For CaFe2As2 (I4/mmm) we ask which biaxial strain in the (110) plane gives a mean nearest-neighbour distance of 2.474 Å within 0.002 Å. The answer comes from a series of PET-OMat-S calculations carried out in UPET. The available settings are -2.4, -1.6, -0.8 and 0 %, and no others can be used for a run.

Our first calculation is at 0 %. It gives 2.486 Å.

At this point the value is too high. Recall that stretching a crystal usually moves its atoms apart. Following this, we move to −1.6 %, which gives 2.469 Å.

The linear estimate from the two latest results is about −1.13 %. The closest setting to that is −0.8 %, which gives 2.477 Å.

The target of 2.474 Å falls between the results for −1.6 % and −0.8 %, but both miss it by more than the tolerance. Of the two, −0.8 % is closer, giving 2.477 Å. Interpolating linearly between them, we would reach 2.474 Å at about −1.10 %.